Which isotropic strain gives BN (P6_3/mmc) a volume per atom of 9.23 Å³, within 0.03 Å³, is the question here, and calculations with PBE+D3(BJ) in the unnamed plane-wave code settle it. We restrict the runs to 0, +0.6, +1.2, +1.8, +2.4 and +3 %, and no intermediate settings are computed.

The search starts at +0.6 %, where the result is 9.16 Å³. The current result is too low, and a stretched lattice has more volume per atom. The next run therefore uses +2.4 % and yields 9.66 Å³. The target lies between the results at +0.6 % and +2.4 %, so the next run is at +1.8 %, between them. It gives 9.49 Å³. The target sits between the values at +0.6 % and +1.8 %. The intermediate setting +1.2 % gives 9.32 Å³. Neither +0.6 % nor +1.2 % brings the result within the tolerance, although the target of 9.23 Å³ lies between their values. The search therefore reports +0.6 % as the closest, with 9.16 Å³, and estimates from a straight line between the two that the target lies at about +0.86 %.